## Finding the biaxial strain in the (010) plane at which CaMgMo2N6 (Cm) reaches a target minimum direct gap

At what biaxial strain in the (010) plane is the minimum direct gap of CaMgMo2N6 (Cm) 0.46 eV, to within 0.01 eV? We find out with r2SCAN calculations in VASP 6.6.1. Runs are possible only at -2, -1, 0, +1 and +2 %.

We start at 0 % and get 0.49 eV. The value is too high. To learn which way it moves, we run at -1 % as well and obtain 0.45 eV. With this result inside the tolerance, the search ends. It takes two runs in all.